At which biaxial strain in the (010) plane does the density of Mg2ZnO3 (C2/m) come to 4.91 g/cm³, within 0.01 g/cm³? To answer this, rigid-ion Morse calculations are run in LAMMPS at several settings. Calculations are possible at -3, -2, -1 and 0 %. Settings in between these values are not covered.

At 0 %, the first calculation gives 4.79 g/cm³.

So far the value is too low. It is known that stretching a crystal usually lowers its density, and this points to −1 % as the next setting. The run there returns 4.85 g/cm³.

From the last two runs, a linear estimate puts the target at about −2.0 %. The run is made at −2 %, the nearest available setting, and gives 4.91 g/cm³.

This value matches 4.91 g/cm³ within the tolerance, which ends the search.